The question here is what biaxial strain in the (001) plane brings the minimum direct gap of W2Mo2Se7S (Pm) to 1.139 eV, to within 0.020 eV. Calculations with r2SCAN+D3(BJ) in VASP answer it. The runs are limited to the following settings: 0, +1.5, +3 and +4.5 %.

Starting at 0 % gives 1.372 eV.

The value from the first run is too high, and that run used the end setting of the range. So the only settings worth trying are on the opposite side. With +3 % the result is 1.131 eV.

Close enough to the target of 1.139 eV. Done after two runs.